Which value of the biaxial strain in the (0001) plane gives La2O3 (P-3m1) the required band gap

We want the biaxial strain in the (0001) plane that brings the band gap of La2O3 (P-3m1) to 3.67 eV, with a tolerance of 0.01 eV. To find it, we run calculations with PW91 in SIESTA at several settings. For this exercise, a calculation can be done at 0, +1, +2 and +3 %, but not in between or beyond these values.

Run one is at +3 % and yields 3.57 eV. We began at one end of the range and got a value below the target. The search can only continue in one direction now. Trying +1 % gives 3.76 eV. A straight line through the last two runs reaches the target at about +1.9 %. The nearest available setting is +2 %, and it gives 3.66 eV. That is within the tolerance of the target, so no further runs are needed.

The runs described above are summarised below, from first to last.

```json
[
  {"strain (%)": 3, "band gap (eV)": 3.57},
  {"strain (%)": 1, "band gap (eV)": 3.76},
  {"strain (%)": 2, "band gap (eV)": 3.66}
]
```